Among 11 crystals that contain yttrium, which one has an elastic constant C11 of 189.18 GPa (within 10.00 GPa)? We compute candidates singly with PET-OMAD-S in UPET. The table below lists the mean nearest-neighbour distance for each candidate, taken from earlier calculations.

| candidate | structure | mean nearest-neighbour distance (Å) |
|---|---|---|
| Y2Sc2GaN5 | R3m | 2.274 |
| YGaSn | P-62m | 2.791 |
| YHg | CsCl type | 3.173 |
| YZnAu | I4mm | 2.894 |
| Y2Sc2BN5 | I4/mmm | 1.938 |
| YAu2Sn | Heusler | 2.999 |
| YScAl2As4 | R-3m | 2.669 |
| YPd3 | Cu3Au type | 2.868 |
| YSc3In3N7 | R3m | 2.285 |
| YScAl2P4 | R-3m | 2.579 |
| YAl2InAs4 | P4/mmm | 2.728 |

For crystals that contain yttrium, earlier results link a larger mean nearest-neighbour distance mostly to a lower elastic constant C11. We pick candidates with this in mind.

A first calculation for YSc3In3N7 yields 344.85 GPa. That is too high, so we take a crystal with a larger mean nearest-neighbour distance: YPd3, with 2.868 Å. It gives 192.97 GPa. The result satisfies the target 189.18 GPa, so the search ends here. It takes two runs.